**Setting the mean nearest-neighbour distance of NiPd2Sn4 (Cm) by biaxial strain in the (010) plane**

At what biaxial strain in the (010) plane does the mean nearest-neighbour distance of NiPd2Sn4 (Cm) reach 2.6821 Å, within 0.0030 Å? We answer this with MACE-MPA-0 calculations in MACE. Only -4.5, -3, -1.5 and 0 % can be used as settings for the runs.

A first calculation at 0 % yields 2.7178 Å. At this stage the value is too high. Given that stretching a crystal usually moves its atoms apart, the next setting is −3 %, at 2.6827 Å. That meets the tolerance, and the search finishes after two runs.